The question is which of 13 crystals that contain tin reaches an effective electron mass of 0.66 mₑ within 0.02 mₑ. Calculations with PBE+D3(BJ) in SIESTA 5.4.2 address one candidate at a time.

Previously calculated minimum direct gaps of the candidates are as follows.

```
candidate          minimum direct gap (eV)
Sn3Se2S4 (Cm)                          1.1
Si3SnC4 (Pmm2)                         1.2
BaSnF4 (P4/nmm)                        3.6
Sn5Se7S3 (Cm)                          0.8
Si2GeSn3N8 (Pm)                        1.1
ZnSnO2 (P4mm)                          1.7
ZnSnO3 (R3c)                           1.0
MgSnO2 (P2_1/m)                        2.1
Sn4Se3S5 (P3m1)                        0.8
Sn3Se5S (R3)                           0.6
SrLi2SnS4 (I-42m)                      2.3
ZnSn3O4 (Pmm2)                         1.7
SnS2 (Fd-3m)                           1.1
```

Among crystals that contain tin, a larger minimum direct gap mostly goes with a larger effective electron mass, according to earlier results. The search uses this.

The first candidate is SnS2, with an effective electron mass of 0.39 mₑ. That is too low. Next comes a crystal with a larger minimum direct gap: SrLi2SnS4, at 2.3 eV. It gives 0.73 mₑ. Linear estimate: target at minimum direct gap ≈ 2.1 eV. The closest remaining candidate, MgSnO2 at 2.1 eV, gives 0.66 mₑ. This crystal matches the target of 0.66 mₑ. The search ends after three runs.